The aim was to find the biaxial strain in the (0001) plane at which the volume per atom of Ca3SiGe5 (R3) reached 22.19 Å³, within 0.03 Å³. This was done with PET-MAD-S 1.6 calculations in UPET. Runs could be performed only at -2.4, -1.6, -0.8 and 0 %.

A first run was made at -2.4 % and gave 22.10 Å³.

Because stretching a crystal usually gives it more volume, and the value obtained so far was too low, the appropriate next setting was -0.8 %. It gave 22.47 Å³.

The target lay between the results at -2.4 % and -0.8 %, so the next run was made at -1.6 %, which gave 22.26 Å³.

No setting met the tolerance. The neighbouring settings -2.4 % and -1.6 % bracketed the target of 22.19 Å³, and the nearer result came from -1.6 %, at 22.26 Å³. Linear interpolation between them placed the target at about -1.95 %.